The search concerned LaScAl2O6 (P4/mmm): at which pressure would its lattice parameter a be 3.6629 Å, within 0.0020 Å? It was carried out with r2SCAN+rVV10 in VASP. Only the settings 0, 3, 6 and 9 GPa were open to calculation.

The value obtained in the first run, at 0 GPa, was 3.6933 Å. So far the result had been too high. It is known that pressure usually shortens the lattice parameters. The search therefore moved to 3 GPa, and this gave 3.6775 Å. The last two runs, joined by a straight line, pointed to about 5.8 GPa. The next run was therefore made at 6 GPa, the nearest setting available, and gave 3.6618 Å. This lay within the tolerance of the target, and the search ended there after three runs.